For Cd2Ge2AsP3 (C2), we search for the strain along [100] under uniaxial stress that gives a uniaxial stress of −0.7 GPa within 0.1 GPa, calculating each setting with vdW-DF-cx in SIESTA. Keep in mind that calculations are available only at -2, -1, +1 and +2 %, so the answer has to be one of these settings.

A first run at −2 % gives −1.3 GPa. So far the result is too low. Recall that more stretching needs more tensile stress. Following that, we try +1 % next and obtain 0.7 GPa. A straight line through the last two runs reaches the target at about −1.1 %. The nearest available setting is −1 %, which gives −0.7 GPa. That is within the tolerance, which ends the search after three runs.